The task is to find, among 12 crystals that contain indium, a crystal with a band gap of 1.524 eV give or take 0.080 eV. We work through the candidates one by one, using G0W0@PBE in VASP 6.6.1. The atomic positions and cell shapes were relaxed in advance, using PBEsol. The following table gives the known mean atomic mass for every candidate.

| candidate | structure | mean atomic mass (u) |
|---|---|---|
| CsInP2S6 | Imm2 | 50.2 |
| AlIn2As3 | I-4m2 | 80.2 |
| AlGaInAs3 | Imm2 | 72.7 |
| Al2InN3 | I-4m2 | 35.1 |
| GaInN2 | C2/m | 53.1 |
| ScAlGaInN4 | Pm | 39.1 |
| Al3InAs4 | Cm | 61.9 |
| AlGa2InP4 | Pm | 50.6 |
| In2AsP | Cm | 83.9 |
| InAgO2 | P6_3/mmc | 63.7 |
| YGa2InO6 | R3 | 43.9 |
| MgGaInSnN4 | Pm | 47.9 |

We can use what earlier results tell us about crystals that contain indium. In these, the ones with a higher mean atomic mass mostly have a smaller band gap, and this steers the search. The first candidate is AlIn2As3, and its band gap comes out at 0.986 eV. Too low. The next candidate should have a lower mean atomic mass, so we pick AlGaInAs3, with 72.7 u, and get 1.260 eV. A linear estimate from the last two results suggests a mean atomic mass of roughly 65.5 u. InAgO2, with 63.7 u, is the nearest candidate left, and its result is 1.496 eV. With that, this crystal meets the target of 1.524 eV, and no further candidates need checking.